### Finding the biaxial strain in the plane normal to [001] that gives Hf (hcp) a target volume per atom

Calculations with LDA in the unnamed code are used to find out at which biaxial strain in the plane normal to [001] the volume per atom of Hf (hcp) equals 20.67 Å³, to within 0.08 Å³. Runs are available only at the following settings: -2, -1.5, 0 and +3 %.

The first run, at -1.5 %, gives 20.45 Å³. The next setting follows from the fact that stretching a crystal usually gives it more volume. Since the value so far is too low, the run is made at +3 %, and the result is 21.62 Å³. A straight line through the last two runs reaches the target at about -0.65 %. The nearest available setting is 0 %, which gives 20.83 Å³. At this point the search stops with no match. The results for -1.5 % and 0 % enclose the target of 20.67 Å³, but both lie outside the tolerance, and no setting exists between them. The closest result belongs to 0 %, which gives 20.83 Å³. A straight line through the two results meets the target at about -0.63 %.